Target: a maximum zone-centre phonon frequency without LO shift of 761.71 cm⁻¹ within 20.00 cm⁻¹. Candidates: 14 crystals that contain aluminium. Calculations: PBEsol, VASP, one at a time.

For each candidate, the volume per atom is already available from earlier calculations:

```
candidate,structure,volume per atom (Å³)
Al3BAsP3,Pmm2,18.6
AlInSbAs,P-4m2,28.5
Al2O3,Cmcm,8.2
YAl2GaN4,C2/m,10.2
Al3Co,Cu3Au type,13.3
Al3In2As4P,Imm2,24.3
AlAgO3,cubic perovskite,12.1
Al4SbPN2,Pmm2,16.1
AlIn2SbP2,P3m1,26.4
MgAl2,CdI2 type,18.1
Al5GaAs6,P-4m2,22.9
Al5GaSb6,Pmm2,29.2
AlCoCuRh,F-43m,12.1
YAlGa2N4,P-42m,12.6
```

Earlier results for crystals that contain aluminium show that those with a larger volume per atom mostly have a lower maximum zone-centre phonon frequency without LO shift. This guides the choice among the candidates.

The first candidate is Al5GaAs6. Its maximum zone-centre phonon frequency without LO shift: 386.46 cm⁻¹. Since the last result is too low, the next candidate has a smaller volume per atom: Al2O3, at 8.2 Å³, giving 748.58 cm⁻¹. This crystal is the one sought, and the search ends.